### Which biaxial strain in the (010) plane gives Ag2AuSn (Pmm2) the strain normal to the plane I want

I wanted the biaxial strain in the (010) plane at which Ag2AuSn (Pmm2) has a strain normal to the plane of −1.031 %, to within 0.200 %. To find it, I ran PET-OMAD-S in UPET. Runs are possible at -1.6, -0.8, +0.8 and +1.6 % and at no other settings.

I began with −0.8 % and got 0.981 %. The result so far is too high. Since a crystal that is stretched in a plane usually gets thinner across it, I moved to +1.6 %, which gives −1.881 %. Drawing a straight line through the last two results puts the target near +0.89 %. So next is +0.8 %, giving −1.068 %. This meets the target of −1.031 % within the tolerance, and I stopped after three runs.

For reference, I have collected all of these runs below in the order I ran them.

| strain (%) | normal strain (%) |
|---|---|
| −0.8 | 0.981 |
| 1.6 | −1.881 |
| 0.8 | −1.068 |